Among 9 crystals of space group P1, we look for a band gap of 2.812 eV within 0.200 eV, running LDA calculations in SIESTA for one candidate at a time. We relax the crystal structures with PBE before these calculations.

The table below lists the mean atomic mass of each candidate, which is already known.

\begin{tabular}{lr}
\hline
candidate & mean atomic mass (u) \\
\hline
In4Sb2AsP & 101.09 \\
Zn4Si3GeN8 & 33.15 \\
TaAlO4 & 45.32 \\
AlGa2In3AsP5 & 61.72 \\
Ga4Sb2AsP & 78.54 \\
AlGaBiP & 84.16 \\
Si3GeN4O2 & 24.49 \\
Na7LiB4O10 & 16.87 \\
Na2Li2B2O5 & 14.68 \\
\hline
\end{tabular}

Earlier results for crystals of space group P1 show that those with a higher mean atomic mass mostly have a smaller band gap, and this guides the choice.

First we calculate AlGa2In3AsP5 and obtain 0.641 eV.

Too low. We therefore turn to Si3GeN4O2, whose mean atomic mass is lower at 24.49 u, and obtain 4.057 eV.

The linear estimate through the last two points is a mean atomic mass of 38.06 u. The nearest candidate still open is Zn4Si3GeN8, with 33.15 u. The result is 2.840 eV.

This crystal is the one the search looks for, so it ends here.